**Selecting from crystals of three elements by their mean nearest-neighbour distance**

Which of 11 crystals of three elements has a mean nearest-neighbour distance of 2.231 Å, within 0.020 Å? We calculate the mean nearest-neighbour distance for one candidate at a time with r2SCAN in the unnamed plane-wave code. The mean atomic mass needs no new calculation. The values for all candidates are these:

```
candidate          mean atomic mass (u)
Li5NCl2 (R-3m)                     15.0
Ca3TaO4 (Pm-3m)                    45.6
LaLuO3 (R-3c)                      72.4
Ga2In3As5 (R3m)                    85.9
ZrTiO4 (Pc)                        33.8
Sr3Ti2O7 (I4/mmm)                  39.2
Sc3GaO (Pm-3m)                     44.1
Al4GaSb5 (R3m)                     78.6
YAlO3 (P6_3/mmc)                   32.8
Nb4MoN5 (R-3m)                     53.8
SrCaF4 (P4/mmm)                    33.9
```

Earlier results for crystals of three elements show that those with a higher mean atomic mass mostly have a larger mean nearest-neighbour distance, and we use this to guide the choice.

The first candidate is Nb4MoN5, and its mean nearest-neighbour distance comes out as 2.191 Å. That is too low, so next comes a crystal with a higher mean atomic mass: LaLuO3, whose mean atomic mass is 72.4 u. It gives 2.222 Å. This is the crystal we were looking for, and the search ends here.